Which of the crystals that contain tantalum reaches the wanted density of states near the Fermi level

This section follows a search through 13 crystals that contain tantalum for a density of states near the Fermi level of 0.297 states/eV per atom, with a tolerance of 0.030 states/eV per atom, where each candidate was calculated in turn with HISS in the unnamed code.

Known from earlier work, the volume per atom of each candidate appears in the table below.

```
candidate,structure,volume per atom (Å³)
HfTa2SiC4,P3m1,13.357
Ta2V,I4/mmm,16.472
TiTaSi,P-62m,15.399
Ta2Se5,Cmmm,28.590
TiTaSi3Ge,C2,14.356
TaNbCN,R3m,10.777
TaSi2,Fddd,14.394
TaAlNi2,Heusler,12.921
TaMoSi,Fmmm,14.954
TaNbSi,Fmmm,15.946
HfTaSi,Fmmm,16.972
HfTaCN,R3m,11.265
TiTaW2,Heusler,16.248
```

Since earlier results for crystals that contain tantalum mostly pair a larger volume per atom with a higher density of states near the Fermi level, candidates were chosen with this in mind.

The first candidate is HfTaSi, whose density of states near the Fermi level comes out as 0.430 states/eV per atom.

The value is too high, which points to a crystal with a smaller volume per atom, and TaMoSi, whose volume per atom is 14.954 Å³, yields 0.544 states/eV per atom.

That TaMoSi moves the result away from the target shows that the volume per atom is not the only factor at work, and the search carries on. Being too high, the result leads to HfTaCN, a candidate with a smaller volume per atom of 11.265 Å³. Its calculation gives 0.232 states/eV per atom.

The two most recent results, joined by a straight line, point to a volume per atom near 12.034 Å³, and TaAlNi2, with 12.921 Å³ the closest of those left, gives 0.325 states/eV per atom.

That matches 0.297 states/eV per atom within the tolerance, so this crystal is the one being looked for.